At which share of Cd replaced by Zn does BeCdTeSe (P3m1) have a lattice parameter a of 4.1838 Å, within 0.0060 Å? To be answered by MACE-MPA-0 calculations in MACE. Runs are available only at 0, 33.3, 66.7 and 100 %.

First run at 100 % gives 4.0507 Å. Result of the first run is below the target. That run already sat at the limit of the range, so the search can only move one way. 33.3 % gives 4.1411 Å. A line through the last two results gives about 2 %. Nearest setting is 0 %, result 4.1801 Å. The result is close enough to 4.1838 Å. Search ends.